Calculations with PBE in SIESTA were run to find the biaxial strain in the (0001) plane that brings the minimum direct gap of ScGaIn2O6 (R3) to 2.408 eV, within 0.020 eV. Runs are restricted to -1.2, 0, +1.2 and +2.4 %, and no intermediate settings can be computed.

At +1.2 %, the first run gives 2.242 eV.

This is below the target, and one run does not show which way to go, so a second run is made at 0 %. It gives 2.347 eV.

From a linear estimate through the last two runs, the target lies at about -0.7 %. The closest setting, -1.2 %, gives 2.406 eV.

The target of 2.408 eV is met within the tolerance, and no further runs are needed.